Which of 10 crystals that contain cadmium has a band gap of 0.83 eV, to within 0.10 eV? To answer this, the band gap is calculated candidate by candidate with HSE06, using VASP. As a preliminary step, the crystal structures had been relaxed with PBEsol, and these structures were then used unchanged. For every candidate the mean atomic mass is known in advance, and it is given in the table below.

```
candidate,structure,mean atomic mass (u)
Cd2GePbO6,R3,60.06
Zn3CdHg4Te8,Cm,133.23
CsCdBr3,cubic perovskite,97.01
Zn2Cd3TeS4,I-4m2,72.38
Cd6Te2SeS3,P3m1,92.07
Mg2Cd3TeS4,I-4m2,64.17
Mg2Zn3CdS6,P31m,45.79
ZnCdSe2O6,P2_1/c,43.17
TiCdBi2,R3m,144.56
MgCd3O4,P3m1,53.19
```

The choice of candidate follows a trend seen in earlier results for crystals that contain cadmium: where the mean atomic mass is higher, the band gap is mostly smaller.

As the first candidate we take ZnCdSe2O6. Its band gap comes out at 4.87 eV.

The result is above the target, so we continue with TiCdBi2, a candidate with a higher mean atomic mass (144.56 u), and obtain 0.33 eV.

From the last two results on a straight line, the target lies at about 133.39 u in mean atomic mass. The run on Zn3CdHg4Te8 (133.23 u) gives 0.74 eV.

Since the value falls inside the tolerance, the search ends here with this crystal as the one sought.